## Finding the biaxial strain in the (0001) plane that gives ScZnInO4 (R3m) the wanted density

Calculations with LDA in VASP were used to determine the biaxial strain in the (0001) plane for which ScZnInO4 (R3m) reaches a density of 5.570 g/cm³, within 0.010 g/cm³. The available runs are restricted to -1, 0, +1 and +2 %, and intermediate settings were not computed.

A first calculation at 0 % yields 5.608 g/cm³. So far the result is too high. Because stretching a crystal usually lowers its density, the search continued with +1 % and obtained 5.547 g/cm³. No setting meets the tolerance. The target of 5.570 g/cm³ lies between the results at the neighbouring settings 0 % and +1 %, but neither is close enough. The nearest is +1 %, with 5.547 g/cm³, and a straight line between the two results reaches the target at about +0.6 %.